## Finding the pressure that gives SnPb3S4 (Cmmm) a wanted density

We want the density of SnPb3S4 (Cmmm) to come to 7.819 g/cm³, within 0.030 g/cm³, by changing the pressure. Calculations with LDA in SIESTA show when it does. The choice is limited to 0, 2, 4 and 6 GPa, the only settings at which runs can be made.

We start at 4 GPa and get 7.638 g/cm³.
The current value is too low. Since pressure raises the density, we choose 6 GPa, and the result is 7.820 g/cm³.
That is close enough to the target of 7.819 g/cm³, and we are done after two runs.